Which of the crystals that contain gallium has the wanted band gap

Which of 9 crystals that contain gallium has a band gap of 1.160 eV, within 0.050 eV? The band gap is calculated for one candidate at a time with LDA in SIESTA 5.4.2.

The mean atomic mass of each candidate is listed below. These values are already known.

```
candidate     structure  mean atomic mass (u)
ScAl2GaN4           R3m                    28
AlGa2As3           Imm2                    65
AgGaS2            I-42d                    60
Ga2AsP               Cm                    61
Al2Ga2InSb5          Cm                    92
Ga2In6Te3Se5         Pm                   100
LiGa2Ru         Heusler                    62
Al2Ga4Se3S3          Cm                    55
LiGa2Pt         Heusler                    85
```

For crystals that contain gallium, earlier results link mean atomic mass and band gap. A higher mean atomic mass usually comes with a smaller band gap. The next candidate is chosen on this basis.

1. First comes Ga2In6Te3Se5, with a band gap of 0.000 eV.
2. The value is too low. So the next pick is Al2Ga4Se3S3, whose mean atomic mass is lower, at 55 u. It gives 1.201 eV.

Its value meets the target of 1.160 eV. This is the crystal that was looked for.